Question: which of the 9 sheets that contain tin has a minimum direct gap of 3.0 eV, within 0.1 eV? The minimum direct gap is calculated with r2SCAN+rVV10 in VASP, one candidate at a time.

Earlier calculations give the following values of mean nearest-neighbour distance for the candidates.

```
candidate           form  mean nearest-neighbour distance (Å)
PtSnSe2S2       3 layers                                2.468
GeSn2Se3S3      2 layers                                2.545
SnSe            3 layers                                2.735
GeSnS3      single layer                                2.289
SnPbO2      single layer                                2.230
SnSb2Te4        2 layers                                3.058
Zr2HfSnSe8      2 layers                                2.671
MgSnP2S6        2 layers                                2.176
SnO2        single layer                                2.090
```

Among sheets that contain tin, a larger mean nearest-neighbour distance has mostly gone with a smaller minimum direct gap in earlier results. The choice of candidate follows this trend. Run 1, SnO2: 4.0 eV. Above the target, so the choice moves to a larger mean nearest-neighbour distance. PtSnSe2S2 (2.468 Å) gives 1.4 eV. The linear estimate for the mean nearest-neighbour distance is about 2.235 Å, and of the remaining candidates SnPbO2 comes nearest, with 2.230 Å. It gives 3.1 eV. SnPbO2 meets the target with 3.1 eV, after three runs.